## Finding a wanted band gap among crystals of space group I-4 that contain nitrogen

Among 11 crystals of space group I-4 that contain nitrogen, you look for a band gap of 1.7 eV, with a tolerance of 0.1 eV. The calculations run one by one in SIESTA with PBE. For each candidate you already know the mean atomic mass, as listed here.

```
candidate  mean atomic mass (u)
Zr5HfN8                      53
HfSi5N8                      31
AlGaIn2N4                    48
ZrHf5N8                      78
MgSi2GeN4                    26
SiGe5N8                      36
Ca2TiGeN4                    32
Mg2SiGeN4                    26
ZrSi5N8                      25
Si5GeN8                      23
MgGa2GeN4                    37
```

The choice follows a trend from earlier results for crystals of space group I-4 that contain nitrogen. Where the mean atomic mass is higher, the band gap is mostly smaller.

You start with SiGe5N8, which gives 2.0 eV. To bring the value down, you take MgGa2GeN4, with a higher mean atomic mass (37 u), and obtain 1.7 eV. The value is close enough to 1.7 eV, so this crystal is the answer.